Which of 13 crystals that contain potassium has a minimum direct gap of 3.8 eV, within 0.2 eV? The minimum direct gap is calculated with PBE in CP2K for one candidate at a time. Structural relaxation preceded these calculations and was done with r2SCAN. Already known for each candidate is the mean atomic mass, given in the following table.

```
candidate	structure	mean atomic mass (u)
KLaZr2O6	P4/mmm	45.64
KSrCO3F	P-6m2	29.39
K3NaSe2O6	P-3	32.85
KZr2BiO6	Fm-3m	52.65
KLuZr2O6	Pmm2	49.25
KYS2	R-3m	48.03
KSn2BiO6	Fm-3m	58.15
KCaZrTaO6	F-43m	44.73
K3Sb	P6_3/mmc	59.76
KHf2BiO6	P4/mmm	70.11
KCSN	Pbcm	24.29
K2SeOF4	Cmcm	31.14
K3NaTe2O6	P-3	40.96
```

For crystals that contain potassium, earlier results indicate that the minimum direct gap is mostly smaller where the mean atomic mass is higher. The search uses this as a guide.

First comes KSn2BiO6, with a minimum direct gap of 1.1 eV. Since the result is too low, the next candidate has a lower mean atomic mass. This is K2SeOF4, at 31.14 u, and it gives 5.2 eV. On a straight line through the two latest results, the target lies near a mean atomic mass of 40.36 u. Among the remaining candidates, K3NaTe2O6 (40.96 u) is closest and yields 3.8 eV. Since this is within the tolerance of the target value, this crystal is the one that was looked for, found after three runs.